The goal is the biaxial strain in the (11-20) plane at which ZrHfAl4C5 (R3m) has a density of 5.743 g/cm³, to within 0.010 g/cm³. Runs use PBE in the unnamed code. Runs are only possible at the settings -3, -2, -1 and 0 %.

We start at 0 % and obtain 5.489 g/cm³. Stretching a crystal usually lowers its density. With the value so far too low, the search continues at −1 %, which yields 5.570 g/cm³. A linear estimate from the last two points puts the target near −3.1 %. We run at −3 %, the closest setting, and get 5.737 g/cm³. This meets the target of 5.743 g/cm³ within tolerance, and the search ends after three runs in total.